To find which of 10 films with (001) faces that contain silicon reaches a work function of 4.17 eV within 0.04 eV, calculations with r2SCAN in VASP are made candidate by candidate.

For each candidate, earlier calculations give the mean nearest-neighbour distance shown in the table.

```
candidate,crystal structure,film,mean nearest-neighbour distance (Å)
FeSi(001),P2_13,4.4 Å,2.3203
TiSi(001),Pnma,7.4 Å,2.4502
HfMo2Si6(001),C222,19.5 Å,2.5334
NiSi(001),P2_13,8.9 Å,2.3089
OsSi(001),P2_13,7.2 Å,2.3894
CoNiSi2(001),P2_1,4.4 Å,2.2643
YbSi(001),Cmcm,9.6 Å,2.7208
Nb2MoSi6(001),C222,13.1 Å,2.5480
LaNiSi2(001),Cmcm,6.1 Å,2.5211
W3Mo2Si10(001),Fmmm,11.3 Å,2.5394
```

Earlier results for films with (001) faces that contain silicon show that those with a larger mean nearest-neighbour distance mostly have a smaller work function, which guides the choice among these candidates.

1. First comes OsSi(001), with a work function of 4.90 eV.
2. Since the result is too high, the next candidate has a larger mean nearest-neighbour distance. This is W3Mo2Si10(001), at 2.5394 Å, and it gives 4.15 eV.

The crystal thus meets the target within the tolerance, and the search ended.